This workflow looks for the biaxial strain in the (10-10) plane that brings the density of Sn2Pb3Se3S2 (R-3m) to 6.66 g/cm³, with a tolerance of 0.01 g/cm³. The calculations use PBE in VASP 6.6.1. The set of settings for which runs can be carried out is fixed to 0, +1, +2 and +3 %.

The first run, at 0 %, gives 6.89 g/cm³.
The current result is too high. Since stretching a crystal usually lowers its density, the next setting is chosen on the side that corrects this, which is +2 %. It gives 6.74 g/cm³.
A linear estimate from the last two results places the target near +3.1 %. The next run is therefore at +3 %, the closest setting available, and it gives 6.66 g/cm³.
This value matches 6.66 g/cm³ within the tolerance, which ends the search.